## Search over biaxial strain in the (001) plane for a target in-plane stress of CdSi2SnO7 (C2)

Goal: the biaxial strain in the (001) plane at which the in-plane stress of CdSi2SnO7 (C2) reaches 1.51 GPa, within 0.30 GPa. Calculations use PBE in VASP 6.6.1. The choice is limited to -1.5, -0.75, +0.75 and +1.5 %. Runs at other settings are not possible.

The search starts at +1.5 %, which gives 2.90 GPa.
More stretching needs more tensile stress. The value so far is too high. So +0.75 % is tried next. It gives 1.47 GPa.
The target was 1.51 GPa. This result is within the tolerance. No further runs are needed.
An interpolated estimate for exactly 1.51 GPa: about +0.771 %.